I want the strain along [11-20] under uniaxial stress at which TaW2SnS8 (P3m1) has a volume per atom of 19.67 Å³, to within 0.02 Å³. To find it, I run r2SCAN+D3(BJ) calculations in VASP 6.6.1. Only the following settings can be computed: 0, +1, +2 and +3 %.

At 0 % I obtain 19.35 Å³. The result is too low. I know that stretching a crystal usually gives it more volume, so the next setting is +2 %. It gives 19.57 Å³. The straight line through the last two runs crosses the target at about +2.9 %. I therefore calculate at +3 %, the nearest setting, which yields 19.68 Å³. I am now within the tolerance of the target and stop after three runs.